**A wanted band gap among crystals that contain aluminium**

The search covers 10 crystals that contain aluminium. Goal: a band gap of 2.485 eV, within 0.100 eV. Each candidate is run separately with WC in SIESTA. Geometries were taken from PBEsol relaxations done before these calculations. The mean atomic mass is already known for every candidate:

```
candidate    structure  mean atomic mass (u)
AlGa2Sb2As        Imm2                  80.8
Al3As2P           P3m1                  43.6
GaAl3N4             Pm                  25.8
AlIn5Sb6         P-4m2                 111.0
AlIn3N4           P3m1                  53.4
Al3InO6             Cm                  29.2
AlGa2BAs2N2         Pm                  44.4
AlAu              Pnma                 112.0
MgAl2O4         spinel                  20.3
AlGa2In3Sb6       P3m1                 103.5
```

In earlier results on crystals that contain aluminium, mean atomic masses and band gaps mostly move in opposite directions: a higher mean atomic mass, a smaller band gap. That guides the choice. A first run on AlIn5Sb6 returns a band gap of 0.000 eV. Too low. A crystal with a lower mean atomic mass comes next: AlIn3N4, at 53.4 u. It gives 0.348 eV. The last result is below the target, so the search moves to a lower mean atomic mass. MgAl2O4, with 20.3 u, gives 5.225 eV. Joining the last two results by a straight line points to a mean atomic mass of roughly 38.9 u. Al3As2P lies nearest with 43.6 u and yields 1.289 eV. A straight line through the last two results puts the target at a mean atomic mass of about 36.5 u. Closest among those left is Al3InO6 (29.2 u), which gives 3.064 eV. No match was found. Given the rule that guided the search and the values found so far, the mean atomic mass of the wanted crystal should fall between 29.2 u and 43.6 u. Every untried candidate lies outside that range. The nearest value came from Al3InO6, at 3.064 eV.